Find which of 11 films that contain copper has a work function within 0.020 eV of 5.215 eV. Each candidate is calculated in turn, using LDA in the unnamed code. The following table lists the mean nearest-neighbour distance for each candidate, taken from earlier calculations.

```
candidate     crystal structure                     film  mean nearest-neighbour distance (Å)
AlCu(010)                  C2/m                    4.0 Å                                 2.45
Cu2AgSn(010)             P2_1/m                    6.5 Å                                 2.60
Cu2SnS3(010)                 Cc                    5.6 Å                                 2.24
CuAg2(001)                    –  12 Å, Cu at the surface                                 2.67
Cu4Pt(10-11)               R-3m                    9.0 Å                                 2.44
CuRhF8(100)                Imm2                    9.3 Å                                 1.79
Al2CoCu(010)               Cmmm                    9.8 Å                                 2.38
NiCu2(110)             fluorite                    9.4 Å                                 2.29
NiCu(110)                P4/mmm                    3.4 Å                                 2.36
Ti2CoCu(010)             P2_1/m                    9.0 Å                                 2.33
NiCu3(11-20)               R-3m                    4.9 Å                                 2.37
```

In earlier results for films that contain copper, the mean nearest-neighbour distance and work function mostly move in opposite directions, a larger mean nearest-neighbour distance going with a smaller work function. This shapes the choice.

Starting with AlCu(010), the calculated work function is 4.816 eV. Since the value falls short of the target, we choose a smaller mean nearest-neighbour distance: Al2CoCu(010) (2.38 Å), which gives 4.742 eV. Al2CoCu(010) does not follow the rule of thumb: its result lies further from the target. Other factors besides the mean nearest-neighbour distance matter, and we continue. Since the value falls short of the target, we choose a smaller mean nearest-neighbour distance: NiCu2(110) (2.29 Å), which gives 5.228 eV. This crystal therefore meets the requirement, which ends the search.